This workflow looks for the thickness of a film with (100) faces that brings the mean nearest-neighbour distance of Sc3In2N5 (C2/m) to 2.10 Å, allowing a deviation of 0.01 Å, and answers the question with PET-OMAD-S calculations in UPET. No runs can be made between the listed settings, which are 4.7, 9.3, 14 and 18.6 Å.

Starting at 14 Å, the workflow obtains 2.14 Å.

As the result is too high and the direction of change is not yet known, the workflow tries 9.3 Å next and obtains 2.10 Å. The result is within the tolerance, so the workflow accepts it and stops the search.